### Tuning the mean nearest-neighbour distance of BaHfSi3O9 (P-6c2) by biaxial strain in the (0001) plane

For BaHfSi3O9 (P-6c2), we want the biaxial strain in the (0001) plane at which its mean nearest-neighbour distance equals 1.7336 Å within 0.0006 Å. Runs with PET-MAD-S 1.6 in UPET 0.3.1 settle this. Only the settings -0.8, 0, +0.8 and +1.6 % were available for the calculations.

At 0 %, the first calculation gives 1.7319 Å.

The value so far is too low. Since stretching a crystal usually moves its atoms apart, the next setting should lie on the side that corrects this, so we try +1.6 %, which gives 1.7377 Å.

A straight line through the last two runs reaches the target at about +0.47 %. The nearest available setting is +0.8 %, which gives 1.7348 Å.

The settings 0 % and +0.8 % are neighbours, and the target of 1.7336 Å lies between their results, yet neither result falls within the tolerance. The closer of the two is +0.8 %, with 1.7348 Å. A straight line between the two results reaches 1.7336 Å at about +0.47 %.